At what pressure does the maximum zone-centre phonon frequency without LO shift of ZnS (wurtzite) reach 383 cm⁻¹, to within 2 cm⁻¹? We answer this with calculations using PET-OMAD-S in UPET. In this exercise the calculations can be carried out only at the settings 0, 2.5, 5 and 7.5 GPa, so the answer must be chosen from among these values.

The first run, at 0 GPa, gives 337 cm⁻¹. The value from the first run, made at an extreme setting, is too low. Because no setting lies further out on that side, the search must turn toward the others, and the next run, with 5 GPa, gives 368 cm⁻¹.

A straight line through the last two runs reaches the target at about 7.4 GPa. The nearest available setting is 7.5 GPa, and it gives 383 cm⁻¹. This is within the tolerance of the target, so the search ends here.